At which pressure does the volume per atom of ZrNb2N3 (P-3m1) come to 11.19 Å³, within 0.02 Å³? Calculations with PET-MAD-S 1.6 in UPET answer this. For this exercise, the available settings are limited to 0, 2, 4, 6 and 8 GPa.

A first calculation at 0 GPa yields 11.29 Å³.

So far the result is too high, and it is known that pressure lowers the volume per atom. The search therefore continues with 4 GPa and obtains 11.10 Å³.

Taking a straight line through the last two points, the target falls at about 2.1 GPa. Running at the nearest setting, 2 GPa, gives 11.19 Å³.

That is close enough to 11.19 Å³ to lie within the tolerance, so the search stops after three runs.